This section searches 9 crystals that contain tin for one with a band gap of 1.428 eV. A deviation of 0.060 eV is allowed. Each candidate is calculated separately with revPBE in GPAW. A relaxation with PBEsol was done first. The calculations here use the resulting structures. The table below shows the known mean atomic mass of each candidate.

| candidate | structure | mean atomic mass (u) |
|---|---|---|
| Si5Sn3 | P-43m | 62 |
| Ge3Sn3P7N | P-6 | 57 |
| LaSn3 | Cu3Au type | 124 |
| Ge3Sn3N8 | Pm | 49 |
| SiSn3O8 | R-3 | 43 |
| Cu3AgPd2Sn2 | R3m | 94 |
| Si3Ge4Sn | P-43m | 62 |
| Si2Ge3SnN8 | Pm | 36 |
| AuPdSn8 | C222 | 125 |

Among crystals that contain tin, a higher mean atomic mass mostly goes with a smaller band gap. This is known from earlier results. It helps us choose the next candidate.

The search begins with Si5Sn3. Its band gap is 0.574 eV. Since the value is too low, the search moves to a lower mean atomic mass. The next candidate is SiSn3O8, with 43 u. It gives 1.406 eV. The target of 1.428 eV is met within the tolerance. The search over crystals took two runs.